Finding a target band gap in crystals of three elements

Goal: among 11 crystals of three elements, find one whose band gap is 2.66 eV within 0.09 eV. Calculations use BLYP+D3(BJ) in SIESTA, one crystal at a time. All crystal structures had been relaxed with PBEsol before these calculations. Each candidate's mean atomic mass is given here:

| candidate | mean atomic mass (u) |
|---|---|
| Ga3SbAs2 (Imm2) | 80.1 |
| AlGaO3 (Cm) | 28.9 |
| KCdF3 (cubic perovskite) | 41.7 |
| Ga2HgS4 (I-4) | 66.9 |
| Ga2CdS4 (I-4) | 54.3 |
| Al5As2P3 (Imm2) | 37.8 |
| Bi3Se4Br (C2/m) | 127.8 |
| Al2GaP3 (Imm2) | 36.1 |
| RbTlTe (Pnma) | 139.1 |
| ZnGa2S4 (I-4) | 47.6 |
| KZnF3 (cubic perovskite) | 32.3 |

We use a trend from earlier results for crystals of three elements: where the mean atomic mass is higher, the band gap is mostly smaller.

1. We start with Ga2CdS4, which gives 2.42 eV.
2. Since the result is too low, the next candidate has a lower mean atomic mass: ZnGa2S4, at 47.6 u, giving 2.61 eV.

This crystal is the one we were looking for.